Search over the biaxial strain in the (110) plane for CaFe2As2 (I4/mmm), target density 6.12 g/cm³, tolerance 0.01 g/cm³. Method PET-OMat-S, program UPET. The calculations can be done at -2.4, -1.6, -0.8 and 0 % and at no other settings.

First run at -2.4 %: 6.26 g/cm³. So far the value is too high. The next run uses -1.6 %, chosen because stretching a crystal usually lowers its density. It gives 6.19 g/cm³. A straight line through the last two runs reaches the target at about -0.80 %. Nearest available setting -0.8 %: 6.12 g/cm³. The run at -0.8 % gives 6.12 g/cm³, which meets the target. Runs made: three runs.